Calculations with PBEsol, run in VASP 6.6.1, are used here to find the pressure that brings the mean nearest-neighbour distance of BaTi2PbO6 (Amm2) to 2.044 Å within 0.001 Å. Not every setting is open to calculation. Runs can be carried out at 0, 3, 6 and 9 GPa only.

The first run, at 0 GPa, gives 2.031 Å.

A shortfall at the very edge of the range tells us where not to look. The search therefore continues on the one remaining side with 3 GPa, which returns 2.038 Å.

A straight line through the last two runs reaches the target at about 5.6 GPa. The nearest available setting is 6 GPa, which gives 2.044 Å.

That is within the tolerance, so the search ends after three runs.

Laid out in order, the runs described above look like this.

```
pressure (GPa)  mean nearest-neighbour distance (Å)
0                                             2.031
3                                             2.038
6                                             2.044
```